The aim was to find the pressure for which the lattice parameter b of FeNiAuPt (Pmmm) equals 3.8086 Å to within 0.0040 Å. To this end, PET-OMat-S calculations were run with UPET 0.3.1. For this search, computations are limited to the settings 0, 2, 4 and 8 GPa.

The first run, at 0 GPa, gave 3.8169 Å. So far the result is too high. It is known that pressure usually shortens the lattice parameters. Accordingly, 4 GPa is chosen as the next setting, and 3.7963 Å is obtained.

A linear estimate from the two most recent runs gives about 1.6 GPa. Since 2 GPa is the nearest available setting, it was used. The result was 3.8064 Å. The target of 3.8086 Å is thus met within the tolerance, and the search is ended after three runs.